# Matching a wanted refractive index within crystals of space group Pmmn

The target is a refractive index of 2.1, within 0.1. The candidates are 8 crystals of space group Pmmn. Each is calculated in turn with PBE+D3(BJ) in VASP 6.6.1. The minimum direct gap of every candidate is known from earlier calculations. It is shown below.

```
candidate  minimum direct gap (eV)
ZrBrN                          1.8
InBrO                          2.2
GaSBr                          1.5
AlHO2                          5.1
AlClO                          6.0
AlIO                           2.2
ZrNCl                          1.8
AlOF                           5.6
```

The choice rests on earlier results for crystals of space group Pmmn. There, a larger minimum direct gap mostly comes with a lower refractive index.

The first candidate is AlClO. Its refractive index comes out as 1.8.

This is too low. So a crystal with a smaller minimum direct gap comes next. That is AlHO2, with a minimum direct gap of 5.1 eV. It gives 1.7.

The value for AlHO2 moved further from the target. The tendency with minimum direct gap does not hold here. The search proceeds. With the result below the target, we turned to InBrO, whose minimum direct gap of 2.2 eV is smaller. It yielded 2.1.

This matches the target of 2.1. The crystal sought is found after three runs.